Finding the biaxial strain in the (0001) plane at which Li2Zn2AsP (R3m) reaches a given minimum direct gap

We want to find the biaxial strain in the (0001) plane that brings the minimum direct gap of Li2Zn2AsP (R3m) to 1.618 eV, with a tolerance of 0.020 eV, using HSE06@PBE calculations in GPAW 26.7.0. The crystal structures used here had been relaxed beforehand with another method, PBE. Runs are available only at 0, +1.2, +2.4 and +3.6 %, and no intermediate settings may be used.

Our first run is made at 0 %, and it gives 1.733 eV. The value from the first run, made at an extreme setting, is too high. Because no setting lies further out on that side, the search must turn toward the others, and the next run, with +2.4 %, gives 1.447 eV. The straight line through the two latest runs meets the target at about +1.0 %. Taking the nearest available setting, +1.2 %, we find 1.621 eV. That is close enough to 1.618 eV to meet the tolerance, and the search is therefore finished.